For HfSiGe3SnN8 (Pm), the strain along [100] under uniaxial stress giving a volume per atom of 13.83 Å³ within 0.01 Å³ is sought by calculation (PBE, Quantum ESPRESSO 7.5). Settings that can be run are limited to -0.75, 0, +0.75 and +1.5 %.

Run 1, at 0 %, gives 13.75 Å³.

Current value: too low. Since stretching a crystal usually gives it more volume, the next setting is +1.5 %. Result: 13.83 Å³. That meets the target 13.83 Å³ within tolerance. Search stopped after two runs.